This search covers 13 crystals with the rock-salt structure. The goal is a volume per atom of 11.4 Å³ within 0.9 Å³, and candidates are calculated one after another using PBE+D3(BJ) in VASP 6.6.1. The mean atomic mass is already known for every candidate and is listed below.

```
candidate  mean atomic mass (u)
BaS                        84.7
YSb                       105.3
MnO                        35.5
NiH                        29.9
LiBr                       43.4
TiSn                       83.3
BaO                        76.7
HgS                       116.3
SnSe                       98.8
PbSe                      143.1
SrTe                      107.6
AgCl                       71.7
GeSe                       75.8
```

In earlier results for crystals with the rock-salt structure, candidates with a higher mean atomic mass mostly showed a larger volume per atom. That trend guides the selection here.

1. First up is AgCl, with a calculated volume per atom of 20.9 Å³.
2. That is above the target, so the next candidate should have a lower mean atomic mass: NiH, whose mean atomic mass is 29.9 u. It gives 6.2 Å³.
3. The last two results, joined by a straight line, indicate a mean atomic mass of about 44.7 u. The next candidate is therefore LiBr, whose mean atomic mass of 43.4 u is closest, and the calculation gives 19.5 Å³.
4. According to a straight line through the two most recent results, the target corresponds to a mean atomic mass of about 35.2 u. The candidate closest to this value is MnO, with 35.5 u, and it produces 11.0 Å³.

Done after four runs: MnO comes out at 11.0 Å³, within tolerance.